We searched 10 crystals of space group P-6m2 for one with a density of 6.1 g/cm³, within 0.3 g/cm³. Each candidate was calculated in turn with PBEsol in GPAW. Below, the candidates are listed with their known mean atomic mass.

```
candidate  mean atomic mass (u)
Sc2BeP2Te                    48
TaNb3N4                      64
Y2Se2S                       74
TaW4C5                       98
FeCo2Ni                      58
Zr6AlSiC4                    54
TiAl2W3C2                    85
Cu4Te3Se                     89
Sc4ZnPb                      75
MgCuSe2                      61
```

We guided the choice by a trend seen in earlier results for crystals of space group P-6m2. Those with a higher mean atomic mass mostly show a higher density.

The first candidate is Sc2BeP2Te. Its density is 3.4 g/cm³. The result falls short of the target. MgCuSe2, with its higher mean atomic mass of 61 u, gives 4.7 g/cm³. A straight line through the last two results puts the target at a mean atomic mass of about 75 u. Of the remaining candidates, Sc4ZnPb comes nearest (75 u). It gives 5.9 g/cm³. It is therefore the crystal we were looking for. The search took three runs.